To find which of 12 films that contain vanadium reaches a density of states near the Fermi level of 0.493 states/eV per atom within 0.040 states/eV per atom, the candidates are calculated one after another with the unnamed code at the PBEsol level.

The table below lists the mean nearest-neighbour distance of each candidate, taken from earlier calculations.

| candidate | crystal structure | film | mean nearest-neighbour distance (Å) |
|---|---|---|---|
| Zr2Ti2VN5(010) | Imm2 | 6.5 Å | 2.0840 |
| VCoSi(010) | Pnma | 5.3 Å | 2.2694 |
| Li4VMnO4F2(100) | – | 9 Å, Mn at the surface | 1.9120 |
| VW3(010) | Cmmm | 4.4 Å | 2.5637 |
| V2N3(10-10) | P-3m1 | 7.2 Å | 1.6840 |
| V4Pd5(001) | I4/mmm | 7.4 Å | 2.5089 |
| Hf2V2CN3(010) | C2/m | 4.6 Å | 2.0258 |
| V4Al2Fe5Cu(101) | – | 11 Å, Cu at the surface | 2.4095 |
| V6Mo(11-20) | R-3 | 16.7 Å | 2.4906 |
| ZrV2CN2(11-20) | P3m1 | 7.6 Å | 1.9583 |
| VRh8(100) | – | 8 Å, Rh at the surface | 2.5612 |
| V8Au(100) | I4/mmm | 4.4 Å | 2.4307 |

The choice of candidates was guided by earlier results for films that contain vanadium, in which a larger mean nearest-neighbour distance is mostly accompanied by a higher density of states near the Fermi level.

The first calculation, for V4Pd5(001), returns 1.102 states/eV per atom. Because the last value is too high, Zr2Ti2VN5(010) is chosen next for its smaller mean nearest-neighbour distance of 2.0840 Å, yielding 0.520 states/eV per atom. The crystal thus satisfies the requirement, and the search concluded after two runs.